The band gap of crystals of two elements: locating a target value

Calculations with B3LYP in PySCF 2.15.1 are used to search 9 crystals of two elements for one with a band gap of 0.72 eV, within 0.06 eV. Only one candidate is calculated at a time. Prior to these calculations, each crystal structure was relaxed with r2SCAN+D3(BJ). The following table gives the known mean atomic mass of every candidate.

```
candidate  structure  mean atomic mass (u)
HfS2          P2_1/m                 80.87
Sb2Te3          R-3m                125.26
Bi2Te3          R-3m                160.15
ZrSe2       P4_2/nmc                 83.06
HfS2       CdI2 type                 80.87
HCl           Cmc2_1                 18.23
HgS           P3_221                116.33
ZrSe2      CdI2 type                 83.06
HfSe2      CdI2 type                112.14
```

For crystals of two elements, earlier results indicate that the band gap is mostly smaller where the mean atomic mass is higher. This trend is used in choosing the next candidate.

The first candidate is HfSe2, and its band gap is found to be 1.73 eV. As the result is too high, Sb2Te3 is taken next, its mean atomic mass of 125.26 u being higher. The calculation gives 0.74 eV. This crystal is therefore the one sought, and the search is ended.